We seek, among 9 crystals of three elements, one whose density is 3.21 g/cm³ within 0.20 g/cm³, calculating the density of one candidate at a time with PBEsol in VASP.

The mean atomic mass of each candidate is already known:

| candidate | mean atomic mass (u) |
|---|---|
| Mn2NiPt (P4/mmm) | 90.91 |
| MgV2O6 (C2/m) | 24.69 |
| LiSbS2 (P-3m1) | 48.21 |
| CaIn2Sn (P4/mmm) | 97.11 |
| ZrSiC2 (Pm) | 35.83 |
| Cr2CuSe4 (spinel) | 69.06 |
| Zr3CN2 (P6_3/mmc) | 52.28 |
| RbInS2 (I-42d) | 66.10 |
| Ta3SbS10 (P4mm) | 70.37 |

In earlier results for crystals of three elements, the density is mostly higher where the mean atomic mass is higher. This is used to select among the candidates.

Run 1, LiSbS2: 3.99 g/cm³.

The result exceeds the target. Next: ZrSiC2, whose mean atomic mass is lower (35.83 u). Result: 5.05 g/cm³.

Result for ZrSiC2: further from the target, against expectation from mean atomic mass. The search continues nonetheless. Since the last result is too high, the next candidate has a lower mean atomic mass: MgV2O6, at 24.69 u, giving 3.12 g/cm³.

This crystal is the one sought, and the search ends.